This brief searches 9 crystals of two elements for an effective hole mass of 1.637 mₑ within 0.050 mₑ. Candidates are calculated one by one with PBE+D3(BJ) in CP2K. Structures come from an earlier relaxation with PBEsol. Earlier calculations give the following band gap for each candidate.

```
candidate         band gap (eV)
KI (rock salt)              4.0
Li3P (P6_3/mmc)             0.7
Li3As (P6_3/mmc)            0.7
BP (zinc blende)            1.4
KCl (rock salt)             5.2
BaO2 (I4/mmm)               2.2
Li3Sb (P6_3/mmc)            0.4
AlN (wurtzite)              4.2
SiC3 (Imm2)                 0.5
```

Among crystals of two elements, a larger band gap has mostly gone with a larger effective hole mass in earlier results. The choice follows this.

The first candidate is SiC3, with an effective hole mass of 0.534 mₑ.

Too low, so the search moves to a larger band gap and takes KI, with 4.0 eV. The result is 1.014 mₑ.

The result falls short, so a larger band gap is tried: KCl, at 5.2 eV, gives 1.635 mₑ.

The result is close enough to the target, and the search among crystals stops here.